Determination of the biaxial strain in the (001) plane that yields a prescribed in-plane stress in CdGeP2 (I-42d)

At which biaxial strain in the (001) plane does the in-plane stress of CdGeP2 (I-42d) come to 1.0 GPa, within 0.1 GPa? This is determined below with LDA in VASP. The settings considered here are restricted to -1, -0.5, +0.5 and +1 %.

The first run, at +0.5 %, yields 0.5 GPa. It is known that more stretching needs more tensile stress. With the current value too low, the calculation was therefore repeated at +1 %, which yielded 1.0 GPa. This lies within the tolerance, and the search was concluded after two runs.